## Tuning the volume per atom of AlAs (zinc blende) by strain along [001] under uniaxial stress

The task is to determine the strain along [001] under uniaxial stress that brings the volume per atom of AlAs (zinc blende) to 22.754 Å³, allowing a deviation of 0.020 Å³. Each run is an SCAN calculation in GPAW 26.7.0. Consider only -2.4, -1.2, 0, +1.2 and +2.4 %, since runs at any other setting are not possible here.

The run at +2.4 % returns 23.034 Å³. The current result is too high. It is known that stretching a crystal usually gives it more volume. The search therefore moves to 0 %, which gives 22.837 Å³.

A linear estimate based on the last two runs gives about -1.0 %. At -1.2 %, the nearest available setting, the result is 22.742 Å³. The tolerance is satisfied, and the search is complete.